# Screening crystals that contain zirconium for a target effective electron mass

Calculations with WC in Quantum ESPRESSO, done for one candidate at a time, are used to find which of 12 crystals that contain zirconium has an effective electron mass of 1.082 mₑ, within 0.030 mₑ. With PBE, the crystal structures had been relaxed prior to the calculations reported here. Earlier calculations give the following values of band gap for the candidates.

| candidate | band gap (eV) |
|---|---|
| Ca2ZrSnO6 (P4/mmm) | 2.483 |
| Ba2ZrTiO6 (Amm2) | 2.762 |
| KZr2BiO6 (C2/m) | 2.998 |
| ZrGe3O8 (C222) | 2.205 |
| ZrHfGe2O8 (I-4) | 3.776 |
| ZrTi3O8 (C222) | 2.225 |
| Ba2ZrTiO6 (Fm-3m) | 2.288 |
| Mg2ZrSnO6 (P4/mmm) | 0.658 |
| SrCaZr2Nb4O16 (C2) | 3.139 |
| ZrHfO4 (P-4m2) | 4.220 |
| ZrHf3O8 (C222) | 4.236 |
| ZrHf3O8 (P-4m2) | 4.342 |

Since earlier results for crystals that contain zirconium show a larger effective electron mass mostly where the band gap is larger, the candidates are chosen with this in mind.

The first candidate is ZrGe3O8, with an effective electron mass of 0.375 mₑ. This is too low, so a crystal with a larger band gap comes next: ZrHf3O8 (P-4m2), whose band gap is 4.342 eV. It gives 1.067 mₑ. The target of 1.082 mₑ is met within the tolerance by this crystal, and no further candidates are needed.